### Picking a candidate from crystals of space group R-3m that contain boron by density

Which of these 12 crystals of space group R-3m that contain boron has a density of 7.60 g/cm³, to within 0.20 g/cm³? We find out by calculating candidates one after another with PBEsol in VASP.

We already have the mean atomic mass for all candidates, as shown in the table.

| candidate | mean atomic mass (u) |
|---|---|
| B6As | 20.0 |
| Zr2HfB6 | 47.3 |
| TaWB2 | 96.6 |
| Sc3BN4 | 25.2 |
| Nb2VB6 | 33.5 |
| ZrNb2B6 | 38.0 |
| VMo2B6 | 34.2 |
| MgHf2B6 | 49.6 |
| LuY2B6 | 46.4 |
| LuZr2B6 | 46.9 |
| Lu2HfB6 | 65.9 |
| TaNb2B6 | 48.0 |

Earlier results for crystals of space group R-3m that contain boron show that a higher mean atomic mass mostly goes with a higher density. We use that to guide the choice.

Our first run is on Lu2HfB6, which gives 10.47 g/cm³. That is too high, so we move to a crystal with a lower mean atomic mass: LuY2B6, at 46.4 u. It gives 6.68 g/cm³. Linear estimate from the last two results: a mean atomic mass of about 51.1 u. Among the candidates left, MgHf2B6 is closest (49.6 u) and gives 8.49 g/cm³. The result is above target, so a lower mean atomic mass is called for. LuZr2B6 has 46.9 u and comes out at 7.55 g/cm³. This is the crystal we were looking for, so the search stops after four runs.